So for ScFeAu2O4 (C2/m), we're looking for the biaxial strain in the (001) plane where the strain normal to the plane comes out at -0.6 %, within 0.1 %. The runs are PBE, done in VASP. We can't pick any setting we like. We can run at -1, -0.5, +0.5 and +1 %, and only there.

We start at -1 %. That gives 0.6 %. So far the value is too high. We know that a crystal that is stretched in a plane usually gets thinner across it. So the next setting is -0.5 %. It gives 0.3 %. Draw a straight line through the last two runs. It hits the target at about +1.00 %. The nearest setting we can use is +1 %. There we get -0.6 %. This one is within the tolerance. So we are finished. It took three runs.